# Tuning the band gap of SiO2 (P3_221) through the biaxial strain in the (0001) plane

The question addressed by these PBE calculations in Quantum ESPRESSO is at which biaxial strain in the (0001) plane the band gap of SiO2 (P3_221) equals 5.649 eV, within a tolerance of 0.010 eV. Runs can be performed at -2, -1, 0, +1 and +2 %, and at no settings in between.

The first run, at 0 %, gives 5.704 eV. The value is above the target. Since one run alone does not indicate the direction, a second calculation follows at −1 %, yielding 5.752 eV. From the last two runs, a linear estimate puts the target at about +1.1 %. The closest setting available is +1 %, and there the result is 5.649 eV. The result lies within the tolerance, and the search is complete after three runs.